## Selecting from crystals that contain lead by shear modulus

Given 13 crystals that contain lead, we look for one whose shear modulus equals 20.2 GPa within 2.0 GPa, calculating candidates one by one with SevenNet-l3i5 in SevenNet. Values of formation energy for the candidates, known from earlier calculations, are given in the table.

```json
[
  {"candidate": "KPbCl3", "structure": "cubic perovskite", "formation energy (eV/atom)": -1.47},
  {"candidate": "Zr2SnPbO6", "structure": "P4/mmm", "formation energy (eV/atom)": -2.32},
  {"candidate": "SrHf2PbO6", "structure": "P4/mmm", "formation energy (eV/atom)": -2.95},
  {"candidate": "Ge9Pb", "structure": "Imm2", "formation energy (eV/atom)": 0.06},
  {"candidate": "IrPb", "structure": "P6/mmm", "formation energy (eV/atom)": 0.25},
  {"candidate": "SnPb3Te4", "structure": "Pm-3m", "formation energy (eV/atom)": -0.39},
  {"candidate": "MgCdPb2N4", "structure": "I-4", "formation energy (eV/atom)": 0.37},
  {"candidate": "Sc2Pb3O5F2", "structure": "I4/mmm", "formation energy (eV/atom)": -2.40},
  {"candidate": "SrTa2PbO6", "structure": "Fm-3m", "formation energy (eV/atom)": -2.47},
  {"candidate": "Mg14SiPb", "structure": "Amm2", "formation energy (eV/atom)": 0.03},
  {"candidate": "Ba3TaPb2O9", "structure": "P4/mmm", "formation energy (eV/atom)": -2.17},
  {"candidate": "Pb2SeS", "structure": "R-3m", "formation energy (eV/atom)": -0.55},
  {"candidate": "CdPbSb4O12", "structure": "P-31m", "formation energy (eV/atom)": -1.41}
]
```

Earlier results for crystals that contain lead show that those with a higher formation energy mostly have a lower shear modulus. This guides the choice of the next candidate. For Sc2Pb3O5F2, the first candidate, the calculation gives 28.9 GPa. The value exceeds the target, so the choice moves to a higher formation energy. Ba3TaPb2O9 (−2.17 eV/atom) gives 58.8 GPa. Ba3TaPb2O9 does not follow the expected trend, and its result lies further from the target. Factors other than the formation energy play a part. We continue. Since the value is too high, a candidate with a higher formation energy is chosen next. This is SnPb3Te4, whose formation energy is −0.39 eV/atom, and its result is 21.8 GPa. This crystal is the one sought, and the search ends.